The aim is to find the biaxial strain in the (001) plane at which ZrNiSi2 (Pmn2_1) reaches a density of 5.95 g/cm³, to within 0.01 g/cm³. We use MACE-MPA-0 calculations, run in MACE. We can only run the calculation at -1.6, -0.8, 0, +0.8 and +1.6 %.

We start at 0 %, which gives 5.99 g/cm³. The value so far is too high. Since stretching a crystal usually lowers its density, the next setting to try is +0.8 %, which gave 5.95 g/cm³. The run at +0.8 % gives 5.95 g/cm³, which meets the target. The search took two runs.